The strain along [0001] under uniaxial stress at which SiC (R3m) attains a given electronic permittivity

At what strain along [0001] under uniaxial stress does the electronic permittivity of SiC (R3m) come to 6.646, within 0.005? This is settled by calculations with r2SCAN+D3(BJ) in the unnamed code. Structural relaxation had been carried out separately, with r2SCAN. Calculations are available only at -2, -1, 0, +1 and +2 %.

The search starts at +2 %, which gives 6.675.

The first run, at the extreme end of the available settings, gives a value above the target, so only the settings on one side remain. The next is 0 %, which gives 6.616.

A straight line through the last two runs reaches the target at about +1.0 %. The nearest available setting, +1 %, gives 6.643.

This lies within the tolerance, and the search ends after three runs.